### Dependence of the pressure of InAs (zinc blende) on volume per atom

The question is at which volume per atom the pressure of InAs (zinc blende) reaches 1.3 GPa, within 0.8 GPa. Calculations with PBEsol+D3(BJ) in VASP answer it. Calculations are available only at 25.84, 27.489, 28.039, 28.588 and 29.138 Å³, so the answer must be chosen from these settings.

Starting at 28.588 Å³ gives -2.4 GPa. Because a smaller volume means a higher pressure, a value that is too low calls for a move to 28.039 Å³. That setting gives -1.4 GPa. A straight line through the two latest results gives about 26.56 Å³ for the target. The nearest available setting, 25.84 Å³, yields 4.0 GPa. From a linear estimate based on the last two runs, the target should lie near 26.94 Å³. The run at 27.489 Å³, the nearest available setting, gives -0.2 GPa. Neither 25.84 Å³ nor 27.489 Å³ reaches 1.3 GPa within the tolerance, although their results enclose it and the two settings are neighbours. The better of them is 27.489 Å³, giving -0.2 GPa. A straight line between their results meets the target at about 26.90 Å³.